**Biaxial strain in the (100) plane that gives KAs2HO6 (P2_1/c) the wanted density**

The goal is a density of 3.25 g/cm³ for KAs2HO6 (P2_1/c), within 0.01 g/cm³. The setting varied is the biaxial strain in the (100) plane. Calculations use PBE in VASP. The available settings are limited to 0, +1.2, +2.4 and +3.6 %.

Run one uses 0 %. It yields 3.33 g/cm³. The current value is too high. It is known that stretching a crystal usually lowers its density. The search therefore moves to +1.2 %, which gives 3.30 g/cm³. The last two results define a straight line. This line meets the target at about +3.2 %. The next run uses the nearest setting, +3.6 %, and gives 3.19 g/cm³. A straight line through the last two runs reaches the target at about +2.3 %. The nearest available setting is +2.4 %. The run at +2.4 % gives 3.25 g/cm³. The result matches the target of 3.25 g/cm³ within the tolerance. No further runs are needed.